This search covers 11 crystals that contain caesium. The goal is a minimum direct gap of 4.60 eV, within 0.20 eV. Each candidate is calculated in turn with LAK in VASP. The crystal structures were relaxed with PBEsol before these calculations.

For every candidate, the mean atomic mass is already available. The list follows.

```
candidate    structure  mean atomic mass (u)
Cs4NiPdBi4        C2/m                 153.3
Cs2LaAgCl6       Fm-3m                  72.5
CsRbHfF6          P3m1                  56.8
Cs6Cl4O           R-3c                  86.8
Cs2HgF4         I4/mmm                  77.5
Cs2Ge2I3Br3         Cm                 103.1
CsKIBr            P4mm                  94.7
CsInCl4       P4_2/nmc                  64.9
Cs2SI3Br3          R3m                 102.0
Cs2CdPbBr6       Fm-3m                 106.5
CsRbSnF6          P3m1                  50.1
```

For crystals that contain caesium, earlier data link mean atomic mass and minimum direct gap in opposite directions. A higher mean atomic mass mostly comes with a smaller minimum direct gap. The search follows this link. First, Cs2Ge2I3Br3 is calculated. It gives 0.52 eV. This is too low. So a crystal with a lower mean atomic mass is next: CsRbSnF6, with 50.1 u. It gives 6.48 eV. A linear estimate from the last two results points to a mean atomic mass near 66.8 u. The closest remaining candidate is CsInCl4 (64.9 u). Its result is 4.54 eV. The search is complete after three runs. This crystal meets the target.